At what pressure does the lattice parameter a of ZrTiTa2Si4 (Pmmm) come to 3.5859 Å, within 0.0020 Å? Calculations with PBEsol in VASP answer this. The runs are restricted to 0, 1.5, 3, 4.5 and 6 GPa.

The first run, at 0 GPa, gives 3.6247 Å.

The value so far is too high. Since pressure usually shortens the lattice parameters, the next run uses 3 GPa, which gives 3.6053 Å.

By a straight line through the two latest runs, the target lies at about 6.0 GPa, so 6 GPa is next, giving 3.5866 Å.

As this lies within the tolerance, no further runs are needed. The search took three runs.